## Tuning the band gap of Sb2Se3 (Pnma) by biaxial strain in the (100) plane

To pin down the biaxial strain in the (100) plane at which Sb2Se3 (Pnma) had a band gap of 0.727 eV, within 0.008 eV, a series of rVV10 runs was made in the unnamed code. Only a fixed set of settings was available for the simulations: -3, -2, -1 and 0 %.

The initial run was made at 0 % and gave 0.749 eV.

An extreme setting opened the search and produced a value above the target. The next step therefore went the only way left, to -1 %, where the result was 0.727 eV. The value was within the tolerance of the target, which ended the search after two runs.